We searched for the strain along [11-20] under uniaxial stress at which Sn3N4 (P6_3/m) had a transverse strain of −0.24 %, allowing a deviation of 0.06 %. All runs used PBE in VASP 6.6.1. We could only run calculations at -1.5, -0.75, +0.75 and +1.5 %, so we limited the search to these settings.

At −0.75 %, the first calculation gave 0.28 %. We were too high at this stage. Since a crystal that is stretched in one direction usually shrinks across it, we moved to +1.5 %, on the side that should correct this. That run gave −0.56 %.

A linear estimate from the last two runs put the target near +0.64 %. We used +0.75 %, the closest setting we could take, and obtained −0.28 %. The value lay within the tolerance, and the search was complete after three runs.

The following table summarizes each run described above, from the first to the last.

```
strain (%)  transverse strain (%)
−0.75                        0.28
1.5                         −0.56
0.75                        −0.28
```